The task was to find the biaxial strain in the (001) plane that brought the in-plane stress of NbCoRuMo (Pmmm) to 2.38 GPa, within 0.50 GPa. Calculations were done with PBE in VASP. Runs were possible only at -2.4, -1.2, +1.2 and +2.4 %.

At +2.4 %, the first result was 3.74 GPa. +1.2 % came next and gave 2.35 GPa. It was chosen because the value had been too high and more stretching needs more tensile stress. It was within the tolerance, so the search stopped there. Interpolating between runs, exactly 2.38 GPa would have been reached at about +1.23 %.